We want the strain along [001] under uniaxial stress at which Cd2WMoO8 (P2) has a transverse strain of -0.509 %, within 0.090 %. The calculations for this are done with PBE in CP2K 2026.2. For this question, the runs are limited to -2.4, -1.2, +1.2 and +2.4 %. Other settings cannot be computed here.

We start at +2.4 % and get -0.890 %. The value so far is too low. Since a crystal that is stretched in one direction usually shrinks across it, the next run uses +1.2 %, and it gives -0.449 %. This falls within the tolerance, so the search is finished. For exactly -0.509 %, interpolation between the runs gives a setting of about +1.36 %.